The longitudinal speed of sound of crystals that contain lutetium and a search for a target value

There are 11 crystals that contain lutetium to choose from. The aim is a longitudinal speed of sound of 6.31 km/s, within 0.09 km/s. Candidates are calculated one after the other with PBEsol in GPAW. For each candidate, earlier calculations provide the volume per atom. The table collects these values.

```
candidate	volume per atom (Å³)
LuYAgOs (F-43m)	19.929
Lu2ZnS4 (spinel)	21.816
LuAlIn2 (P4/mmm)	21.218
La2LuScO6 (P-6m2)	15.327
LuYF6 (P2/m)	14.036
Li2LuBiS4 (C2/m)	19.881
LuScAl2O6 (P-3m1)	10.844
LuZnAgP2 (P3m1)	18.137
LuPdSb (half-Heusler)	22.167
LuMg3Sc2 (P-3m1)	23.305
Sr2LuFeO6 (Fm-3m)	12.537
```

Within crystals that contain lutetium, crystals with a larger volume per atom mostly show a lower longitudinal speed of sound. This comes from earlier results. It guides which candidate we try.

We start with LuScAl2O6. The calculation gives 7.64 km/s. This result is too high. A crystal with a larger volume per atom is tried next. That is La2LuScO6, with a volume per atom of 15.327 Å³. It gives 5.91 km/s. A linear estimate suggests a volume per atom of about 14.290 Å³. No remaining candidate is closer to this than LuYF6, at 14.036 Å³. The calculation gives 5.15 km/s. With LuYF6, the value moved the wrong way. The rule of thumb does not hold here. The volume per atom alone does not decide the result. We continue. Since the result is too low, the next candidate has a smaller volume per atom. It is Sr2LuFeO6, whose volume per atom is 12.537 Å³. The calculation gives 6.25 km/s. The value meets the target of 6.31 km/s. The search ends with this crystal.